The question is which biaxial strain in the (0001) plane brings the density of Au5Pd3Sn8 (P-3m1) to 10.67 g/cm³, with a tolerance of 0.02 g/cm³. It is answered with r2SCAN calculations in VASP. Results can be obtained for -1.5, -0.75, 0, +0.75 and +1.5 %, and for no setting in between or beyond.

At 0 %, the first calculation gives 10.76 g/cm³. The value so far is too high. Since stretching a crystal usually lowers its density, the next setting is +1.5 %, which gives 10.59 g/cm³. A linear estimate based on the last two runs gives roughly +0.79 %. The next run uses +0.75 %, nearest to that, and yields 10.68 g/cm³. The value falls inside the tolerance, which ends the search.